## Finding the pressure that gives Ga8Se7S (P3m1) a chosen mean nearest-neighbour distance

Here is our question. At which pressure does the mean nearest-neighbour distance of Ga8Se7S (P3m1) reach 2.446 Å, within 0.001 Å? We answer it with PBE+D3(BJ) calculations in GPAW 26.7.0. Keep in mind that only a few settings are available. They are 0, 0.5, 1 and 1.5 GPa.

At 0 GPa, the first calculation yields 2.456 Å. The current value is too high. Here the physics helps, since pressure usually brings the atoms closer together. The next setting is therefore 1 GPa. It gives 2.445 Å.

This value lies within the tolerance. The search ends after two runs. The runs also allow an interpolation. It puts the setting for exactly 2.446 Å at about 0.909 GPa.